Which of 9 crystals of the CsCl type has a maximum zone-centre phonon frequency without LO shift of 164.0 cm⁻¹, within 4.0 cm⁻¹? The maximum zone-centre phonon frequency without LO shift is calculated for one candidate at a time with SevenNet-0 in SevenNet. Earlier calculations provide the mean nearest-neighbour distance for all candidates, shown in the table.

```
candidate	mean nearest-neighbour distance (Å)
GaNi	2.52
TiRu	2.67
AlIr	2.61
NiB	2.17
FePd	2.64
NiPt	2.58
IrSi	2.59
MgAg	2.89
HfCo	2.73
```

Among crystals of the CsCl type, a larger mean nearest-neighbour distance has mostly gone with a lower maximum zone-centre phonon frequency without LO shift in earlier results, and the search uses this as a guide.

1. The search starts with TiRu, whose maximum zone-centre phonon frequency without LO shift comes out as 147.8 cm⁻¹.
2. The value falls short of the target. Next is FePd, which has a smaller mean nearest-neighbour distance (2.64 Å), and it gives 163.7 cm⁻¹.

This is the crystal the search was looking for, found after two runs.